# Screening crystals of three elements for a target value of the band gap

Using PBEsol in CP2K, the band gap is calculated for one candidate after another, in order to find which of 9 crystals of three elements reaches 1.64 eV within 0.20 eV. All calculations use crystal structures that had previously been relaxed with r2SCAN.

The candidates are listed below together with their known mean atomic mass.

| candidate | mean atomic mass (u) |
|---|---|
| Zr3HfO8 (P1) | 48.35 |
| W2Si3Ge (Amm2) | 87.43 |
| Lu3Sb2S (P-3m1) | 133.41 |
| SiGeO4 (P-6m2) | 27.45 |
| Ag3SnP7 (P2_1/m) | 59.92 |
| MgZrN2 (P3m1) | 35.89 |
| AuSn2Sb2 (C222) | 135.58 |
| TaNbO5 (Pm) | 50.55 |
| HfTaC2 (R-3m) | 95.87 |

Among crystals of three elements, the band gap has in earlier results mostly fallen as the mean atomic mass rises, and the search is guided accordingly.

The first candidate is Ag3SnP7, whose band gap comes out as 0.45 eV.

The result lies below the target. The next choice is therefore SiGeO4, whose mean atomic mass of 27.45 u is lower. Its result is 4.15 eV.

A straight line through the last two results puts the target at a mean atomic mass of about 49.48 u. Of the crystals left, TaNbO5 comes nearest, with 50.55 u. It gives 1.75 eV.

This crystal is therefore the one sought, and the search ends.